**Finding the biaxial strain in the (0001) plane that gives CaMg2Sb2 (P-3m1) a chosen density**

In this example, the question is at which biaxial strain in the (0001) plane the density of CaMg2Sb2 (P-3m1) reaches 3.780 g/cm³, within 0.008 g/cm³. To answer it, we run calculations with PBEsol in SIESTA 5.4.2. You cannot pick any value you like here. Runs are possible at 0, +1, +2 and +3 %, and at no other settings.

The first calculation, at 0 %, gives 3.929 g/cm³.

So far the value is too high. Since stretching a crystal usually lowers its density, the next setting should lie on the side this points to, so we try +1 %. It gives 3.877 g/cm³.

From the last two runs, a linear estimate puts the target at roughly +2.9 %. We take +3 %, the nearest available setting, and obtain 3.778 g/cm³.

Since this lies within the tolerance, no further runs are needed.